Search over pressure for a specified mean nearest-neighbour distance of Ti (hcp)

Using MEAM in LAMMPS, runs on Ti (hcp) are made at several values of pressure until the mean nearest-neighbour distance comes to 2.86 Å, within 0.01 Å. Only the settings 0, 5, 10 and 15 GPa were available for the calculations.

Starting at 0 GPa, the calculation yielded 2.90 Å.
Since the value so far is too high and pressure usually brings the atoms closer together, the search continued with 5 GPa. This run gave 2.86 Å.
The target is thus met within the tolerance, and the search concludes.